We calculate the band gap of 13 crystals that contain tantalum one after the other with HSE06 in VASP, until a value lies within 0.2 eV of 1.1 eV. Lattice parameters and atomic positions were fixed at the values from a PBE relaxation. The following table gives the known mean atomic mass of every candidate.

| candidate | structure | mean atomic mass (u) |
|---|---|---|
| ScTaO4 | P2_1/c | 48.3 |
| TaTl3Se4 | I-43m | 138.7 |
| Li2TaNbO6 | C2 | 38.4 |
| TaNbP2 | Cm | 84.0 |
| Ba2TaBiO6 | R-3 | 76.1 |
| TaNbAg2S6 | Pmc2_1 | 68.2 |
| NaTaO3 | cubic perovskite | 50.4 |
| TaN | rock salt | 97.5 |
| KTaO3 | R3m | 53.6 |
| Na2TaNbO6 | Amm2 | 41.6 |
| Li2TaNbO6 | Amm2 | 38.4 |
| ScHf2TaO8 | I-4 | 59.2 |
| TaTlPb2O6 | Fm-3m | 89.6 |

The search draws on a trend seen earlier for crystals that contain tantalum: a higher mean atomic mass mostly comes with a smaller band gap.

The search begins with TaN, which gives 0.0 eV. Below target, so the search moves to TaNbP2, with a lower mean atomic mass (84.0 u), and obtains 0.0 eV. That is too low, so a crystal with a lower mean atomic mass comes next: TaNbAg2S6, with a mean atomic mass of 68.2 u. It gives 1.2 eV. The search therefore ends: this is the crystal sought.